Finding a crystal with a given minimum direct gap among crystals of two elements

Goal: a minimum direct gap of 1.5 eV, within 0.3 eV. Candidates: 12 crystals of two elements. Method: LDA in VASP, one candidate per run.

Each candidate has a known mean nearest-neighbour distance from earlier calculations. See the table.

```
candidate,structure,mean nearest-neighbour distance (Å)
SiGe3,C2/m,2.3972
Sb2S3,C2/m,2.5060
MgO,rock salt,2.0809
SiGe,Pmna,2.3705
BN,zinc blende,1.5527
SiC,wurtzite,1.8760
CaF2,fluorite,2.3028
SiC,Pnnm,1.7337
SrO,rock salt,2.5395
PbTe,rock salt,3.1976
SiO2,P3_121,1.6133
K2Se,P6_3/mmc,3.2180
```

For crystals of two elements, those with a larger mean nearest-neighbour distance mostly have a smaller minimum direct gap. This guides the choice.

1. The first candidate is SiC (wurtzite). Its minimum direct gap comes out as 3.9 eV.
2. The result is above the target. We pick a crystal with a larger mean nearest-neighbour distance. This is CaF2, at 2.3028 Å. It gives 7.6 eV.
3. This is further from the target, not closer. So the mean nearest-neighbour distance is not the only factor. We go on with the search after CaF2. To bring the result down, K2Se was taken next, as its mean nearest-neighbour distance of 3.2180 Å is larger. It gave 1.7 eV.

The result meets 1.5 eV. This is the crystal we sought, found after three runs.